Of 14 crystals of two elements, I want the one whose bulk modulus is 220 GPa, within 4 GPa. Calculations with PBE+D3 in CP2K are done for one candidate at a time.

Below, the candidates are listed with their volume per atom, taken from earlier calculations.

```
candidate    structure  volume per atom (Å³)
TeSe3            Im-3m                24.764
SnS2         CdI2 type                23.209
ZnO           wurtzite                12.313
CaBi3       Cu3Au type                30.730
KCl          rock salt                32.568
LaAs         NiAs type                30.004
NaCl         rock salt                22.923
GaP        zinc blende                20.551
Li3Zn            Fm-3m                15.890
PbBi           WC type                31.548
Te3Se            Im-3m                29.913
SiC             P6_3mc                10.370
LaSn3       Cu3Au type                27.784
ZnO           P4_2/mnm                12.841
```

Earlier results for crystals of two elements show that those with a larger volume per atom mostly have a lower bulk modulus. This guides the choice of the next candidate. The first candidate is TeSe3, and its bulk modulus comes out as 71 GPa. Too low, so I pick ZnO (wurtzite), whose volume per atom is smaller at 12.313 Å³. Its result is 129 GPa. Since the value is too low, a smaller volume per atom is needed. SiC has 10.370 Å³ and gives 219 GPa. The search is complete after three runs, since this crystal is the one that was looked for.